This search looks for a crystal with an estimated Vickers hardness of 5.8 GPa, within 0.5 GPa, among 8 crystals of space group P-4m2. The estimated Vickers hardness is calculated with PBE+D3(BJ) in CP2K, one candidate at a time. The table below gives the known formation energy of each candidate. The values are taken from earlier calculations.

```
candidate  formation energy (eV/atom)
AlInB2Sb4                        0.38
GaAlN2                          -1.01
Al2PN                           -0.78
In2PN                            0.04
B2SbAs                           0.26
B2PN                            -0.39
Al4As3P                         -0.48
GeSn2C                           0.70
```

In earlier results for crystals of space group P-4m2, the formation energy and the estimated Vickers hardness mostly move in opposite directions. Candidates with a higher formation energy are therefore expected to have a lower estimated Vickers hardness. This guides the choice. Candidate one is Al2PN. It yields 9.7 GPa. The value is too high. Al4As3P is calculated next, because its formation energy of -0.48 eV/atom is higher. The result is 6.5 GPa. Fitting a straight line to the last two results gives a formation energy of about -0.41 eV/atom. Of the candidates left, B2PN is closest, with -0.39 eV/atom. It yields 33.4 GPa. The result for B2PN does not follow the rule of thumb. It lies further from the target. Other factors besides the formation energy matter. Since the value is too high, the next crystal needs a higher formation energy. GeSn2C has a formation energy of 0.70 eV/atom. Its calculated value is 6.1 GPa. Its result matches the target of 5.8 GPa within the tolerance. This crystal is the one sought.